The aim is to find, among 13 crystals that contain calcium, one with a shear modulus of 82 GPa (tolerance 3 GPa). Candidates are calculated one by one using PBEsol in SIESTA 5.4.2.

Previous calculations supply the mean nearest-neighbour distance of each candidate, shown in the table that follows.

```
candidate              mean nearest-neighbour distance (Å)
CaLi4CdSi2 (R-3m)                                     2.69
CaSn3Se4 (Pm-3m)                                      2.99
CaB6 (Pm-3m)                                          1.87
CaMg2Sb2 (P-3m1)                                      2.93
CaHfSO2 (P4/mmm)                                      2.30
Ca3SiO (Pm-3m)                                        2.52
Ca2PCl (R-3m)                                         2.85
CaLi4CdSn2 (R-3m)                                     2.82
Ca3BiN (Pm-3m)                                        2.63
CaZn2SbAs (P3m1)                                      2.68
Ca2TaAlO6 (Fm-3m)                                     2.05
CaLiBi (half-Heusler)                                 3.10
Ca2PBr (R-3m)                                         2.89
```

Earlier work on crystals that contain calcium suggests that their mean nearest-neighbour distances and shear moduli mostly move in opposite directions, a larger mean nearest-neighbour distance going with a lower shear modulus. That guided the selection here.

A first calculation for CaLiBi returns 14 GPa. The value is below the target, so CaHfSO2 is chosen for its smaller mean nearest-neighbour distance of 2.30 Å. Its result is 73 GPa. On a linear estimate the target corresponds to a mean nearest-neighbour distance of about 2.18 Å. Among those left, Ca2TaAlO6 lies closest with 2.05 Å. Its result is 118 GPa. The search was closed at this point. Its rule, together with the values found so far, narrows the mean nearest-neighbour distance of the crystal sought to between 2.05 Å and 2.30 Å. None of the candidates still untried lies within that range, and the closest result remains CaHfSO2's, at 73 GPa.